Effect of strain along [0001] under uniaxial stress on the volume per atom of Mg2ZnO3 (P-3m1)

Goal: find the strain along [0001] under uniaxial stress at which Mg2ZnO3 (P-3m1) has a volume per atom of 9.930 Å³, within 0.010 Å³. We use BLYP calculations in SIESTA 5.4.2. The data set covers -3.6, -2.4, -1.2 and 0 % and no other settings.

The first run, at −2.4 %, gives 9.992 Å³. So far the result is too high. We know that stretching a crystal usually gives it more volume. This points to −3.6 %, which gives 9.925 Å³. Result: −3.6 %, with 9.925 Å³. This meets the target. The search used two runs. Interpolating between the runs gives about −3.51 % for exactly 9.930 Å³.